Calculations with PBE in Quantum ESPRESSO 7.5 determine at which biaxial strain in the (0001) plane the mean nearest-neighbour distance of Pd6SiGe2 (P-62m) reaches 2.5641 Å within 0.0020 Å. The accessible settings are limited to 0, +1.2, +2.4 and +3.6 %.

The calculation at 0 % comes first and gives 2.5252 Å. The result is too low. It is known that stretching a crystal usually moves its atoms apart, which points to +2.4 %. The run at +2.4 % gives 2.5498 Å. A linear estimate from the last two runs puts the target at about +3.8 %. The nearest setting available is +3.6 %, which gives 2.5630 Å. This lies within tolerance, so the search stops after three runs.

Below, each run is listed in the order in which it was carried out.

| strain (%) | mean nearest-neighbour distance (Å) |
|---|---|
| 0 | 2.5252 |
| 2.4 | 2.5498 |
| 3.6 | 2.5630 |